The lattice parameter a of HfSnO4 (P4/mmm) should come to 3.576 Å, within 0.003 Å. The question is which pressure achieves this, and PET-OMat-S+D3(BJ) calculations in UPET settle it. The calculations could be run only at 0, 4, 8 and 12 GPa.

We start at 0 GPa. The result is 3.596 Å.

So far the value is too high. Physics tells us that pressure usually shortens the lattice parameters. That points the search toward 8 GPa. The run there gives 3.558 Å.

A linear estimate from the last two runs puts the target near 4.2 GPa. We run at 4 GPa, the nearest setting. The result is 3.576 Å.

This meets the target closely enough, and the search ends.